Runs with r2SCAN in Quantum ESPRESSO 7.5 are used to determine the strain along [0001] under uniaxial stress at which BaTiO3 (R3m) has an effective electron mass of 1.20 mₑ, within 0.01 mₑ. The crystal structures were relaxed beforehand with PBEsol. The settings open to calculation are limited to -1.5, 0, +1.5 and +3 %.

Starting at 0 %, the result is 0.95 mₑ. This lies below the target. To establish the direction, a second run is carried out at +1.5 %, which gives 1.06 mₑ. A linear estimate from the last two runs puts the target at roughly +3.4 %. The closest setting available is +3 %, and it gives 1.20 mₑ. As this is within the tolerance around the target, the search ends.